### Finding the biaxial strain in the (001) plane that gives NaLiH2 (P4/mmm) the wanted minimum direct gap

We looked for the biaxial strain in the (001) plane at which the minimum direct gap of NaLiH2 (P4/mmm) comes to 4.067 eV, give or take 0.007 eV. All runs were done with PBE+D3(BJ) in VASP 6.6.1. Runs exist for -2, -1, 0, +1 and +2 % and for no other settings.

A first calculation at +1 % comes out at 3.981 eV. The target is higher than that, but one point isn't enough to know which way to go. A run at -1 % gives 4.045 eV.

Drawing a straight line through the last two results puts the target near -1.7 %. The nearest setting we can use is -2 %, with a result of 4.080 eV. The search ends without a match. The target of 4.067 eV falls between the results for -2 % and -1 %, two neighbouring settings, and neither comes close enough. The nearest is -2 % at 4.080 eV, and a linear estimate puts the target at about -1.6 %.